### Finding the pressure that gives SnO (Cmce) a chosen band gap

The question here is which pressure brings the band gap of SnO (Cmce) to 2.61 eV, with a tolerance of 0.04 eV. The runs were done with GLLB-SC in GPAW. All calculations start from structures relaxed with HSE06+D3. Keep in mind that runs can be done only at 0, 2, 4 and 6 GPa.

The first run, at 6 GPa, gives 1.82 eV.

Since the first run already used a setting at the edge of the range and gave too low a value, only one direction is left. The run with 2 GPa gives 2.23 eV.

A straight line through the last two runs reaches the target at about -1.7 GPa. The nearest available setting is 0 GPa, which gives 2.64 eV.

The result lies within the tolerance, and the search is done after three runs.